At which uniaxial strain along z does the pressure of KTaO3 (cubic perovskite) reach 7.3 GPa, within 0.3 GPa? This was determined by LDA calculations in the unnamed plane-wave code. Runs can be carried out at -3, -2.4, -1.8, -1.2 and −0.6 % and at no other settings.

At −0.6 %, the initial calculation yields 1.3 GPa.

So far the value is too low. It is known that stretching a crystal lowers the pressure in it. The search therefore continues with −1.8 %, and the result is 4.3 GPa.

Fitting a straight line to the two most recent points suggests about −3.00 %. The closest setting that can be used is −3 %, where the result is 7.5 GPa.

The result is within the tolerance, so no further runs are needed. The search required three runs in total.